### Locating a target value of mean nearest-neighbour distance among crystals that contain sodium

We sought, among 11 crystals that contain sodium, a crystal with a mean nearest-neighbour distance of 2.66 Å, within 0.03 Å. The mean nearest-neighbour distance was calculated for one candidate at a time with PBEsol in VASP.

For all candidates, the mean atomic mass is available beforehand, as listed below.

```json
[
  {"candidate": "Na3LiCr2O8", "structure": "Amm2", "mean atomic mass (u)": 21.99},
  {"candidate": "Na6BiN", "structure": "P-6m2", "mean atomic mass (u)": 45.12},
  {"candidate": "Na3Li3Br2Cl4", "structure": "C2/m", "mean atomic mass (u)": 32.62},
  {"candidate": "Na3N", "structure": "P6_3/mmc", "mean atomic mass (u)": 20.74},
  {"candidate": "Na2ZnHgH6", "structure": "Fm-3m", "mean atomic mass (u)": 31.80},
  {"candidate": "Na5InSe2S2", "structure": "P2_1", "mean atomic mass (u)": 45.18},
  {"candidate": "NaSb", "structure": "P2_1/c", "mean atomic mass (u)": 72.38},
  {"candidate": "Na2AgPdF6", "structure": "Fm-3m", "mean atomic mass (u)": 37.43},
  {"candidate": "Na2O", "structure": "antifluorite", "mean atomic mass (u)": 20.66},
  {"candidate": "Na2MgF4", "structure": "I4/mmm", "mean atomic mass (u)": 20.90},
  {"candidate": "NaTiAs", "structure": "P4/nmm", "mean atomic mass (u)": 48.59}
]
```

Among crystals that contain sodium, a higher mean atomic mass has in earlier results mostly gone with a larger mean nearest-neighbour distance. The selection of candidates was guided accordingly.

The first candidate is Na2O, for which the mean nearest-neighbour distance comes out at 2.39 Å.

The result is under the target, so we moved to Na3Li3Br2Cl4, a crystal with a higher mean atomic mass (32.62 u). Its value is 2.61 Å.

A linear estimate from the two most recent results places the target near a mean atomic mass of 35.34 u. The nearest remaining candidate is Na2AgPdF6, with 37.43 u, which yields 2.25 Å.

The result for Na2AgPdF6 moved away from the target, contrary to the rule of thumb, so the mean atomic mass is evidently not the only factor. As the result falls short of the target, we turned to NaTiAs, whose mean atomic mass is higher (48.59 u). The calculated value is 2.74 Å.

Joining the last two points by a straight line suggests a mean atomic mass of roughly 46.77 u. We therefore calculated Na5InSe2S2 (45.18 u), the closest of those left, obtaining 2.66 Å.

This crystal is therefore the one sought, and the search ends here.